Selecting a crystal with a set elastic constant C13 from crystals of 5 elements

Which of 12 crystals of 5 elements has an elastic constant C13 of 62.40 GPa, within 0.70 GPa? Candidates are calculated one at a time with Stillinger-Weber in LAMMPS 22 Jul 2025.

Each candidate's volume per atom, as obtained in earlier calculations, is given here.

```
candidate             volume per atom (Å³)
Zn3CdTe2SeS (P3m1)                  25.894
Zn4Hg4TeSe3S4 (P3m1)                24.676
ZnCd2HgSe2S2 (R3m)                  25.088
Cd4Hg4Te3Se4S (R3m)                 29.716
Zn2Hg2TeSe2S (R3m)                  25.793
Zn2Hg6Te6SeS (R3m)                  30.364
Zn2Hg2TeSe2S (P3m1)                 25.793
Zn8Hg2Te4SeS5 (R3m)                 24.321
Cd2Hg6Te6SeS (R3m)                  31.820
Cd6Hg2Te6SeS (R3m)                  31.888
Zn3Cd3TeSe3S2 (P31m)                25.105
Zn3Hg3TeSe2S3 (P31m)                24.881
```

Within crystals of 5 elements, candidates with a larger volume per atom have mostly shown a lower elastic constant C13 in earlier results, which directs the selection. First, Cd4Hg4Te3Se4S is calculated. Its elastic constant C13 is 32.17 GPa. Too low. A candidate with a smaller volume per atom is next, Zn8Hg2Te4SeS5 (24.321 Å³), which gives 62.86 GPa. This crystal is the one sought, and the search ends.